The question here is at which biaxial strain in the (11-20) plane the minimum direct gap of BaTiO3 (R3m) reaches 4.891 eV, within 0.030 eV. We answer it with HISS calculations in the unnamed code. The crystal structures were relaxed beforehand with r2SCAN, and these calculations start from those structures. The settings we can run are -1.6, -0.8, 0, +0.8 and +1.6 %, and those are the only ones available to us.

Starting at 0 %, we get 5.049 eV. The value is above the target, and one point doesn't show us the direction. A second run at +1.6 % gives 5.254 eV.

The linear estimate from the last two runs is about -1.23 %. We take -1.6 %, the nearest setting we have, which gives 4.713 eV. A straight line through the last two runs reaches the target at about -0.55 %. The nearest setting we can use is -0.8 %, and it gives 4.887 eV. We can stop here. The run at -0.8 % gives 4.887 eV, close enough to 4.891 eV, and the search took four runs.